A minimum direct gap of 2.794 eV, to within 0.100 eV, is wanted from among 13 crystals of space group Cm that contain oxygen. The minimum direct gap is worked out in CP2K 2026.2 with PBE, one crystal at a time.

Values of formation energy for the candidates come from earlier calculations and are given below.

\begin{tabular}{lr}
\hline
candidate & formation energy (eV/atom) \\
\hline
La2LuYO6 & -3.37 \\
La2TaPO8 & -2.82 \\
Tl6BiSbO6 & -0.71 \\
Sc2HfSiO7 & -3.30 \\
Ba4Cu2Se3O3 & -1.55 \\
Sc2ZrSiO7 & -3.24 \\
Sc2TiSiO7 & -3.21 \\
La3YO6 & -3.36 \\
La2LuScO6 & -3.39 \\
Y2VGaO7 & -2.85 \\
Tl6SbPO6 & -0.90 \\
HfTiGe2O8 & -2.35 \\
Ba3SrCl4O2 & -2.62 \\
\hline
\end{tabular}

For crystals of space group Cm that contain oxygen, earlier results link a higher formation energy with a smaller minimum direct gap in most cases. That trend steers the choice of candidate. For Sc2HfSiO7, the first candidate, the minimum direct gap is 4.542 eV. Too high. The next candidate should have a higher formation energy, so HfTiGe2O8 (-2.35 eV/atom) is tried. It gives 2.751 eV. This is the crystal that was looked for, so the search ends here.